For KFeSeS (Cc), the goal is a density of 3.253 g/cm³ within 0.010 g/cm³, and the biaxial strain in the (001) plane that gives it is sought through MACE-MPA-0 calculations in MACE. Runs are possible at 0, +1.2, +2.4 and +3.6 % only, so the answer has to be one of these settings.

The first run, at 0 %, gives 3.388 g/cm³.

So far the result is too high, and because stretching a crystal usually lowers its density, the search moves to +2.4 %. There the calculation gives 3.260 g/cm³.

That result lies close enough to 3.253 g/cm³, so no further run is needed.